**Target mean nearest-neighbour distance among crystals with the half-Heusler structure**

Which of 10 crystals with the half-Heusler structure has a mean nearest-neighbour distance of 2.6898 Å, within 0.0090 Å? I calculate the mean nearest-neighbour distance with PET-OMat-S in UPET, one candidate at a time. For all candidates, the mean atomic mass is known in advance:

```
candidate  mean atomic mass (u)
TiNiSn                       75
TmNiAs                      101
ZrCoAs                       75
CoRuSi                       63
PbHF                         76
NiSiAs                       54
LuPtSb                      164
ZrNiSn                       90
HfNiSn                      119
VIrSi                        90
```

For crystals with the half-Heusler structure, a higher mean atomic mass has mostly gone with a larger mean nearest-neighbour distance in earlier results, and this guided my choice. I start with LuPtSb, whose mean nearest-neighbour distance comes out at 2.8275 Å. To bring the value down, I pick TmNiAs, with a lower mean atomic mass (101 u), and get 2.6127 Å. The last two results, joined by a straight line, suggest a mean atomic mass of about 124 u. I take HfNiSn (119 u) as the nearest candidate left and get 2.6427 Å. The search ends here with no match. Judging by what I have computed and by the rule I followed, the mean atomic mass should lie between 119 u and 164 u. Among the candidates I have not yet tried, none lies there. Of all the crystals I did compute, HfNiSn came closest, with 2.6427 Å.